To determine at which pressure the effective hole mass of RbBr (rock salt) comes to 1.27 mₑ (within 0.02 mₑ), we performed a series of PW91+SOC calculations with Elk. All calculations were carried out on structures that had been relaxed beforehand using r2SCAN. Runs can be carried out only at 0, 1, 2, 3 and 4 GPa, with no intermediate settings.

A first calculation at 2 GPa gives a value of 1.17 mₑ.

With the value below the target and only one point available, we added a run at 1 GPa, which yields 1.27 mₑ. The result lies close enough to 1.27 mₑ to fall within the tolerance, and no further runs are needed.